**Zr2SiGeO8 (I-4): search over strain along [100] under uniaxial stress for a target uniaxial stress**

Question for this entry: at which strain along [100] under uniaxial stress does the uniaxial stress of Zr2SiGeO8 (I-4) come to 2.0 GPa (within 0.4 GPa)? I answer it with PBE runs in VASP 6.6.1. The settings open to me are -1.6, -0.8, +0.8 and +1.6 %, and nothing else.

First setting tried: -1.6 %. Result: -4.4 GPa. Result is too low. From physics, more stretching needs more tensile stress. Next I ran -0.8 %, and it gave -2.2 GPa. Drawing a straight line through the last two points puts the target near +0.73 %. At +0.8 %, the nearest available, the result is 2.2 GPa. Good enough: the result is within tolerance, and I made three runs in total.